Among 11 crystals that contain zirconium, one with a minimum direct gap of 6.2 eV, within 0.2 eV, is sought. Calculations with HSEsol in VASP 6.6.1 are run one candidate at a time. All structures come from an earlier relaxation with PBEsol.

The table below gives the mean atomic mass of each candidate, which is already known.

```
candidate          structure  mean atomic mass (u)
ZrSi2O6                 C222                    27
ZrHfGe2O8              P-4m2                    45
Zr2HfGeS8               C222                    58
SrZrO3      cubic perovskite                    45
ZrTiSn2O6             P4/mmm                    47
ZrTiO4                 I-4m2                    34
ZrBN2Cl                I-4m2                    33
ZrSe2               P4_2/nmc                    83
ZrTiPb2O6               Pmm2                    65
ZrPtGe          half-Heusler                   120
ZrSiGePbO8                P2                    44
```

Among crystals that contain zirconium, a higher mean atomic mass mostly goes with a smaller minimum direct gap. This follows from earlier results and guides the search. For ZrTiO4, the first candidate, the calculated minimum direct gap is 4.0 eV. Since the value is too low, we move to a lower mean atomic mass. The candidate is ZrSi2O6 (27 u), which gives 6.9 eV. The last two results, on a straight line, put the target near 29 u in mean atomic mass. The nearest remaining candidate, ZrBN2Cl (33 u), gives 4.1 eV. The search ends without a match. From the results so far and the search rule, the wanted crystal should have a mean atomic mass between 27 u and 33 u. No untried candidate lies in that range. The closest result was that of ZrSi2O6, at 6.9 eV.